# Locating a specified density among crystals of space group I4_1/amd

The search covers 10 crystals of space group I4_1/amd. Target: a density of 4.3 g/cm³, tolerance 0.2 g/cm³. Each candidate is calculated separately with PBEsol in Quantum ESPRESSO 7.5. Known mean atomic mass for all candidates:

| candidate | mean atomic mass (u) |
|---|---|
| CaHfN2 | 62 |
| Li3InN2 | 27 |
| TiTa | 114 |
| YPO4 | 31 |
| YAsO4 | 38 |
| Li3AlN2 | 13 |
| TiV | 49 |
| WMoSi4 | 65 |
| Li3GaN2 | 20 |
| Li3BN2 | 10 |

For crystals of space group I4_1/amd, earlier results show that those with a higher mean atomic mass mostly have a higher density. The next candidate is chosen on this basis.

The search starts with Li3BN2, which gives 1.8 g/cm³. To raise the value, a crystal with a higher mean atomic mass is taken: YAsO4, at 38 u. Its result is 4.8 g/cm³. From a straight line through the two latest results, the target corresponds to a mean atomic mass of about 33 u. The next candidate is YPO4, at 31 u, with a result of 4.3 g/cm³. The target of 4.3 g/cm³ is met by this crystal, and the search stops here.